Sought here is a crystal among 10 crystals of space group R3m that contain platinum with an elastic constant C33 of 246.64 GPa, within 3.00 GPa. Values come from SevenNet-l3i5 in SevenNet, one candidate at a time.

From earlier calculations, each candidate has a known formation energy:

```
candidate   formation energy (eV/atom)
Co2Ni2Pt                        0.0398
AlNiPtIr                       −0.3119
CoCu2Pt                         0.0332
Al2Cu2Pt                       −0.3202
NiPtRu2Si8                     −0.4189
CoNiPt2Si8                     −0.4478
Co2NiPtSi8                     −0.4634
Cu2PtRh                        −0.0166
Cu2AgPt                         0.0061
Cu2PtIr                         0.0225
```

Among crystals of space group R3m that contain platinum, earlier results show that a higher formation energy mostly goes with a higher elastic constant C33, and the choice follows this.

For CoNiPt2Si8, the first candidate, the elastic constant C33 is 209.60 GPa. Since the result falls short of the target, AlNiPtIr follows, with a higher formation energy of −0.3119 eV/atom, and yields 262.36 GPa. From the last two results, a straight line points to a formation energy near −0.3524 eV/atom. Running Al2Cu2Pt, at −0.3202 eV/atom, gives 243.98 GPa. That matches the target of 246.64 GPa, so this is the crystal the search was looking for. Total: three runs.